The question is at which number of layers the minimum direct gap of GaSe (R3m) reaches 1.697 eV, within 0.050 eV. Calculations with r2SCAN+D3(BJ) in GPAW answer it. Before these calculations, all structures were relaxed with PBE+D3(BJ). Calculations can be performed at 1, 2, 3 and 4 layers and at no other setting.

Run 1: 2 layers. Result: 2.001 eV. The result lies above the target. The direction of change is not yet known. A second run follows at 3 layers. It gives 1.719 eV. This matches the target of 1.697 eV closely enough. The search ends.